Target: a strain normal to the plane of 2.071 % (tolerance 0.200 %) for CdO (rock salt), to be reached by adjusting the biaxial strain in the (001) plane. Method r2SCAN, code unnamed. Calculations are limited to -2, -1, +1 and +2 %.

The search begins at +1 %, which gives -0.989 %.

Because a crystal that is stretched in a plane usually gets thinner across it, a value that is too low calls for a move toward -1 %. That run gives 1.052 %.

The last two results, joined by a straight line, reach the target at about -2.0 %. At -2 %, the nearest available setting, the result is 2.165 %.

This matches the target within tolerance. Three runs in total.